The ionisation energy of films with (100) faces that contain phosphorus: a targeted screening

The ionisation energy of 12 films with (100) faces that contain phosphorus is to be calculated with PBEsol in GPAW, one candidate at a time, until one meets 4.3 eV within 0.1 eV. The band gap of each candidate is known from earlier calculations and is listed in the following table.

\begin{tabular}{lrrr}
\hline
candidate & crystal structure & film & band gap (eV) \\
\hline
YPO4(100) & – & 10 Å, O at the surface & 5.0 \\
NbPO5(100) & P4/nmm & 16.1 Å & 2.4 \\
In2PN(100) & – & 8 Å, P at the surface & 0.9 \\
AlIn4SbP4(100) & I-4 & 9.3 Å & 0.9 \\
BPS4(100) & I-4 & 7.9 Å & 2.1 \\
In4AsPN2(100) & – & 8 Å, As at the surface & 0.9 \\
AlIn4As3P2(100) & C2 & 9.4 Å & 0.9 \\
AlIn2P3(100) & I-4m2 & 4.1 Å & 1.7 \\
In2BAsP2(100) & I-4m2 & 3.8 Å & 0.3 \\
In5P3N2(100) & Imm2 & 5.8 Å & 0.6 \\
GaInP2(100) & Pmn2\_1 & 10.0 Å & 1.1 \\
ZnP2(100) & Pna2\_1 & 9.2 Å & 1.3 \\
\hline
\end{tabular}

The choice of candidates was guided by earlier results for films with (100) faces that contain phosphorus, in which a larger band gap mostly came with a higher ionisation energy.

1. Starting with AlIn4SbP4(100), the calculated ionisation energy is 4.6 eV.
2. This is too high, so a crystal with a smaller band gap comes next: In5P3N2(100), whose band gap is 0.6 eV. It gives 5.1 eV.
3. The result for In5P3N2(100) moved away from the target, against the rule of thumb, so the band gap is not all that counts. The search continues. With the result too high, the search moves to In2BAsP2(100), whose band gap of 0.3 eV is smaller, and obtains 4.3 eV.

This crystal therefore meets the target of 4.3 eV, which completes the search after three runs.